Ba2SnO4 (I4/mmm): in-plane stress against biaxial strain in the (001) plane

Target: in-plane stress of Ba2SnO4 (I4/mmm) at 2.70 GPa ± 0.30 GPa. Variable: biaxial strain in the (001) plane. Method rev-vdW-DF2, program VASP. Runs are available only at -1.6, -0.8, +0.8 and +1.6 %.

At +0.8 %: 1.51 GPa.

The result is too low, and more stretching needs more tensile stress. That points to +1.6 %, which was run next and gives 2.90 GPa.

That meets the tolerance. No further runs needed.